For Cd4HgS5 (P3m1), the strain along [0001] under uniaxial stress was sought at which the uniaxial stress equalled 1.1 GPa to within 0.1 GPa. The runs used PET-OMAD-S in UPET 0.3.1. The set of settings at which runs could be made was restricted to -1.6, -0.8, +0.8 and +1.6 %.

At -1.6 %, the first run gave -1.0 GPa. Because more stretching needs more tensile stress, a result that was too low indicated which side to search next. The workflow ran +0.8 % and obtained 0.6 GPa.

Following a straight line through the last two points, the target was expected at about +1.55 %. The next run, at +1.6 %, gave 1.1 GPa. With the result within the tolerance around the target of 1.1 GPa, the search was complete after three runs.